Which pressure gives CoRh2O4 (spinel) a volume per atom of 10.836 Å³, within 0.020 Å³? To find out, we calculate the volume per atom with PBE in Quantum ESPRESSO at several settings. We can carry out runs at 0, 2, 4 and 6 GPa and at no other settings.

The first run, at 0 GPa, gives 11.186 Å³. So far the value is too high. Physics gives a clear hint here: pressure lowers the volume per atom. Following that hint, we move to 4 GPa and obtain 10.954 Å³.

A linear estimate from the last two runs puts the target near 6.0 GPa. The nearest setting we can use is 6 GPa, and it gives 10.849 Å³. This result lies within the tolerance, which completes the search.